A target substitution energy among mercury-doped crystals

The task is to pick from 12 mercury-doped crystals the one whose substitution energy is 0.950 eV, to within 0.100 eV. Each candidate in turn is calculated with PBEsol, using GPAW 26.7.0. The table below shows the distance to the site's neighbours of each candidate, as found in earlier calculations.

| candidate | crystal structure | defect | mean distance to neighbours (Å) |
|---|---|---|---|
| Al2B3P5 | Cm | Hg-doped, cell of 30 atoms | 2.4337 |
| AlGa2As3 | Imm2 | Hg-doped, cell of 30 atoms | 2.5940 |
| AlB2 | P6/mmm | Hg-doped, cell of 24 atoms | 2.5157 |
| Li2AlInSe4 | I-4 | Hg-doped, cell of 32 atoms | 2.6381 |
| Ga4InAs5 | R3m | Hg-doped, cell of 40 atoms | 2.5914 |
| KGa3 | F222 | Hg-doped, cell of 24 atoms | 2.7793 |
| Al10WMo | P312 | Hg-doped, cell of 36 atoms | 2.8261 |
| Al5InSb6 | C222 | Hg-doped, cell of 24 atoms | 2.7711 |
| TiNbAlC | P-6m2 | Hg-doped, cell of 32 atoms | 2.9775 |
| NbAlRu2 | Heusler | Hg-doped, cell of 32 atoms | 2.7441 |
| AlSb | Pa-3 | Hg-doped, cell of 32 atoms | 2.8037 |
| AlInAsP | R3m | Hg-doped, cell of 28 atoms | 2.5445 |

Earlier results on mercury-doped crystals show distance to the site's neighbours and substitution energy moving in opposite directions in most cases. So a larger distance to the site's neighbours points to a lower substitution energy. First comes Hg-doped Li2AlInSe4, with a result of 2.949 eV. The value is too high. Next comes Hg-doped TiNbAlC, whose distance to the site's neighbours is larger, at 2.9775 Å. It gives 0.361 eV. The result falls short of the target, so a smaller distance to the site's neighbours is needed. Hg-doped Al10WMo has 2.8261 Å and gives 1.324 eV. This search found nothing. The target was 0.950 eV. Read with the search rule, the results so far put the distance to the site's neighbours of the wanted crystal between 2.8261 Å and 2.9775 Å. No remaining candidate has a distance to the site's neighbours in that range. The nearest result was 1.324 eV, for Hg-doped Al10WMo.